For TiTa5C6 (C2/m), the volume per atom should reach 10.96 Å³, give or take 0.03 Å³. The setting varied is the biaxial strain in the (001) plane, and each run uses SevenNet-0 in SevenNet. Runs are available only at the following settings: -2.4, -1.2, 0, +1.2 and +2.4 %.

A first run at 0 % yields 11.09 Å³. Going to -2.4 % is the natural next step, because the value is too high and stretching a crystal usually gives it more volume. The run at -2.4 % gives 10.83 Å³. Drawing a straight line through the last two results puts the target near -1.2 %. The closest setting on offer is -1.2 %, and it gives 10.96 Å³. The result lies within the tolerance, and the search is finished.